Question: which of 8 crystals that contain calcium has a band gap of 5.314 eV, within 0.200 eV? Band gap was calculated one candidate at a time with G0W0@PBE in ABINIT. The input structures are PBE-relaxed. The table lists the candidates and their mean atomic mass, which is known in advance.

| candidate | structure | mean atomic mass (u) |
|---|---|---|
| CaHBr | P6_3/mmc | 40.33 |
| KCaF3 | cubic perovskite | 27.23 |
| CaMg2Sb2 | P-3m1 | 66.44 |
| CaHCl | P6_3/mmc | 25.51 |
| CaHI | P6_3/mmc | 56.00 |
| CaSnO3 | cubic perovskite | 41.36 |
| CaTe | rock salt | 83.84 |
| CaGaSnH | P3m1 | 57.38 |

For crystals that contain calcium, previous results show a trend: higher mean atomic mass, mostly smaller band gap. The choice of candidates follows it.

1. The first run, for CaHCl, gives 6.171 eV.
2. Since the value is too high, a higher mean atomic mass is needed. CaHBr, with 40.33 u, gives 5.343 eV.

That is close enough to 5.314 eV to be within the tolerance, so this crystal is the one sought.